**Crystals that contain magnesium: looking for a chosen formation energy**

The aim is a crystal with a formation energy of −1.50 eV/atom, within 0.08 eV/atom, chosen from 11 crystals that contain magnesium. Candidates are calculated one by one with PBEsol in SIESTA. For each candidate the volume per atom is already available from earlier calculations. I list them here.

```
candidate   structure  volume per atom (Å³)
BaMgAl3         I-4m2                24.533
Mg3ZnSn2O8       R-3m                11.550
MgZn2Cd3O6       P31m                13.851
MgSnAs2          Ima2                22.459
CaLiMg2        P4/mmm                25.197
MgTi             R-3m                18.713
MgZn5O6            Cm                11.781
Mg4TeSe3        P-43m                28.418
MgS            P6_3mc                23.076
Mg3P2           P-3m1                19.572
MgSiBi2          P3m1                34.020
```

Earlier results for crystals that contain magnesium show that those with a larger volume per atom mostly have a higher formation energy. I use this to guide my choice.

1. I start with MgTi, whose formation energy comes out at 0.21 eV/atom.
2. That is too high, so I turn to a crystal with a smaller volume per atom: Mg3ZnSn2O8, at 11.550 Å³. It gives −2.21 eV/atom.
3. Drawing a straight line through the two latest points, I expect the target at a volume per atom of about 13.652 Å³. I take MgZn2Cd3O6, at 13.851 Å³, the nearest one left, and obtain −1.55 eV/atom.

That meets the target −1.50 eV/atom within the tolerance, so the search ends with this crystal.